Finding the pressure that gives Ni3PtGe4 (P4/mmm) a wanted lattice parameter a

The task: find the pressure at which Ni3PtGe4 (P4/mmm) has a lattice parameter a of 2.890 Å, to within 0.006 Å. Each run is a PBEsol calculation in VASP. Keep in mind that runs can be done at 0, 5, 10 and 15 GPa and nowhere in between.

At 0 GPa, the first result is 2.989 Å. The value is too high. Since pressure usually shortens the lattice parameters, the next setting to try is 10 GPa, which gives 2.901 Å. That step went the right way but not far enough, so we go on to 15 GPa. It gives 2.872 Å. Neither 10 GPa nor 15 GPa lands within the tolerance, although their results lie on either side of 2.890 Å. Of the two, 10 GPa comes closest, with 2.901 Å. Linear interpolation suggests the target would be met at about 11.9 GPa.